At what pressure does the lattice parameter c of SrCaAl2O6 (P4/mmm) reach 3.739 Å, to within 0.004 Å? In this example we answer that question with PET-OMat-S calculations in UPET 0.3.1. We are limited to a fixed set of settings here, namely 0, 3, 6 and 9 GPa, so no other values can be chosen.

The first run, at 0 GPa, gives 3.793 Å. So far the value is too high. Since pressure usually shortens the lattice parameters, the next setting to try is 3 GPa, which gives 3.769 Å. A straight line through the last two runs reaches the target at about 6.8 GPa. The nearest setting available is 6 GPa, which gives 3.747 Å. We moved in the right direction, but not by enough. The next run is further on, at 9 GPa, and gives 3.727 Å. Neither 6 GPa nor 9 GPa gives a result within the tolerance, even though the target of 3.739 Å lies between them and they are adjacent settings. The closest result is 3.747 Å, from 6 GPa. If we join the two results with a straight line, the target is reached at about 7.2 GPa.